**Biaxial strain in the (111) plane as a means to set the minimum direct gap of SrTe (rock salt)**

This search seeks the biaxial strain in the (111) plane at which the minimum direct gap of SrTe (rock salt) equals 2.36 eV within 0.02 eV, computed with PBE+D3 in VASP. Structures were relaxed beforehand with PBEsol. The accessible settings are restricted to -3.6, -2.4, -1.2 and 0 %.

The first run, at −2.4 %, gives 2.22 eV.

Since the result is too low and a single run fixes no direction, −3.6 % is tried next and gives 2.13 eV.

A linear estimate from the last two runs points to about −0.5 %. We run the nearest setting, 0 %, and obtain 2.39 eV.

With the target enclosed by −2.4 % and 0 %, the next run is at −1.2 %. The result is 2.31 eV.

Between the adjacent settings −1.2 % and 0 %, the result crosses the target of 2.36 eV without either falling within tolerance. 0 % is closest, with 2.39 eV. Linear interpolation gives about −0.5 %.